I want to find the pressure at which In3SbP2 (I-4m2) has a volume per atom of 28.7 Å³, within 0.1 Å³. For this, I run PBE+D4 calculations in CP2K 2026.2. My calculations are restricted to the settings 0, 1.5, 3 and 4.5 GPa, so I cannot evaluate any value in between.

The first run, at 4.5 GPa, gives 26.8 Å³.

The last run left the value too low. Given that pressure lowers the volume per atom, the next setting should be 3 GPa. With it I get 27.3 Å³.

A straight line through the last two runs reaches the target at about -1.2 GPa. The nearest available setting is 0 GPa, which gives 28.7 Å³.

This is within the tolerance, so I stop here.

All runs described so far are summarized below in the order in which I carried them out.

| pressure (GPa) | volume per atom (Å³) |
|---|---|
| 4.5 | 26.8 |
| 3 | 27.3 |
| 0 | 28.7 |